Task: find the strain along [1-100] under uniaxial stress at which the volume per atom of AlAgS2 (P3m1) reaches 18.04 Å³, within 0.01 Å³. Calculations use PBEsol in the unnamed plane-wave code. The calculations cover -1, 0, +1 and +2 %. No other settings are available.

Run 1 at 0 % gives 17.87 Å³. The last result was too low. The next step follows because stretching a crystal usually gives it more volume. It is +2 %, which gives 18.04 Å³. That meets the target of 18.04 Å³ within the tolerance. No further runs are needed.